Searching films with (110) faces that contain sulfur for a given ionisation energy

The workflow calculates the ionisation energy of 11 films with (110) faces that contain sulfur, one at a time. It stops when a result lies within 0.1 eV of 7.2 eV. The calculations use HSE06 in VASP. The structures used here come from a prior relaxation with PBE.

Earlier calculations provide the starting data. The table lists the band gap for each candidate.

| candidate | crystal structure | film | band gap (eV) |
|---|---|---|---|
| PbS(110) | rock salt | 4.2 Å | 2.494 |
| Li2S(110) | antifluorite | 10.1 Å | 4.440 |
| YPb2BiP2S2(110) | – | 12 Å, Bi at the surface | 0.184 |
| Ga2Ag2TeS3(110) | – | 8 Å, Te at the surface | 2.617 |
| CuInS2(110) | I-42d | 7.9 Å | 1.671 |
| Si7Se2S12(110) | – | 14 Å, Se at the surface | 3.100 |
| Si7Te2S12(110) | – | 14 Å, Te at the surface | 2.503 |
| SiS2(110) | I-42d | 7.6 Å | 3.392 |
| BeS(110) | zinc blende | 12.1 Å | 3.703 |
| Ba2S3(110) | I4_1md | 4.3 Å | 2.744 |
| AlCuS2(110) | I-42d | 9.4 Å | 2.579 |

In earlier results for films with (110) faces that contain sulfur, the band gap and the ionisation energy mostly rise together. Candidates with a larger band gap are therefore expected to have a higher ionisation energy. This guides the choice.

1. Candidate one is Ga2Ag2TeS3(110). It yields 6.2 eV.
2. The value falls short of the target. A crystal with a larger band gap is chosen next: BeS(110), at 3.703 eV. It gives 7.2 eV.

This crystal meets the tolerance. The search among candidates is complete.